This section describes a search: at which biaxial strain in the plane normal to [111] does the band gap of BeS (zinc blende) come to 3.60 eV, within 0.01 eV? The calculations were done with r2SCAN, using the unnamed code. Only the settings -2.5, -2.08, -1.67, -1.25, -0.83, -0.42 and 0 % can be computed, and the search is restricted to these values.

Our starting point is −1.25 %, which gives 3.49 eV.
Too low so far. We need a second point to see the trend, and a run at 0 % gives 3.59 eV.
With this result inside the tolerance, the search is complete. It took two runs in total.